## Adjusting the biaxial strain in the (0001) plane to reach a required band gap of CaH2O2 (P-3m1)

A band gap of 4.43 eV, within 0.01 eV, is targeted for CaH2O2 (P-3m1) by varying the biaxial strain in the (0001) plane. All runs were made in VASP with PBE+D3(BJ). Calculations can be carried out at -1.5, -0.75, 0, +0.75 and +1.5 % only.

At 0 %, a value of 4.31 eV is obtained. The value is below the target. Since a single run does not show which way to go, a second one was made at −0.75 %, giving 4.37 eV. A straight line through the last two runs reaches the target at about −1.50 %. The nearest available setting is −1.5 %, which gives 4.43 eV. That lies within the tolerance, and no further runs were needed.